This section seeks, among 11 crystals that contain silicon, a crystal whose band gap equals 4.04 eV to within 0.08 eV, with each candidate calculated in turn using PBE0 as implemented in PySCF. The crystal structures used in these calculations had previously been relaxed with PBE.

The search can draw on the mean atomic mass, known for every candidate and set out in the table below.

| candidate | structure | mean atomic mass (u) |
|---|---|---|
| SiGe | Pnma | 50.36 |
| SiSnC2 | P-4m2 | 42.70 |
| Si5Ge3 | P-43m | 44.79 |
| Si3Ge | P-4m2 | 39.22 |
| SiGe2Sn3 | P3m1 | 88.25 |
| SiGe7 | P-43m | 67.06 |
| ZnSiAs2 | I-42d | 60.83 |
| SiGe3C4 | P-43m | 36.75 |
| Si7Sn | P-43m | 39.41 |
| Si2Ge | P3m1 | 42.93 |
| SiC | wurtzite | 20.05 |

Previous results for crystals that contain silicon suggest an opposing trend: where the mean atomic mass is higher, the band gap is mostly smaller, and the search draws on this. The search begins with SiGe7, whose band gap comes out as 1.31 eV. The result is too low, so a candidate with a lower mean atomic mass is needed, and SiC, at 20.05 u, gives 4.00 eV. This is accordingly the crystal that the search set out to find.